## Dependence of the density of NaBr (rock salt) on pressure

The pressure at which the density of NaBr (rock salt) reaches 3.335 g/cm³, within 0.030 g/cm³, is determined from PET-OMat-S+D3(BJ) calculations performed with UPET 0.3.1. Only the settings 0, 1.5, 3 and 6 GPa were accessible to the calculations.

The first run, at 1.5 GPa, gives 3.522 g/cm³. 0 GPa was tried next, because the value so far was too high and pressure raises the density. It gave 3.338 g/cm³. The target of 3.335 g/cm³ is thus met within the tolerance, and no further runs were required.